The task is to find the biaxial strain in the (0001) plane at which the minimum direct gap of SnC (P6_3mc) reaches 0.41 eV, within 0.02 eV. PBEsol calculations in VASP 6.6.1 provide the answer. We can run calculations only at 0, +1.2, +2.4 and +3.6 %.

The first run, at +1.2 %, gives 0.76 eV. That is too high, and one run does not show which way to go, so the second run uses +2.4 %. It gives 0.59 eV. The linear estimate from the last two runs puts the target near +3.7 %. We run the closest setting, +3.6 %, and get 0.42 eV. This is close enough to 0.41 eV to meet the tolerance, so no further runs follow.